**Search over biaxial strain in the (001) plane for a target density of NiPd3Ge4 (Pm)**

A search was made for the biaxial strain in the (001) plane that brought the density of NiPd3Ge4 (Pm) to 8.957 g/cm³, within 0.010 g/cm³, using calculations with PBEsol in VASP. The calculations were restricted to -1.2, 0, +1.2 and +2.4 %, and no other settings were available.

The first run, at 0 %, gave 9.141 g/cm³. The current value was too high, and because stretching a crystal usually lowers its density, the search turned to the side this implied. At +1.2 % the result was 9.049 g/cm³. A linear estimate put the target at approximately +2.4 %. The closest setting that could be used was +2.4 %, where the result was 8.963 g/cm³. The value was within the tolerance, so the search concluded after three runs.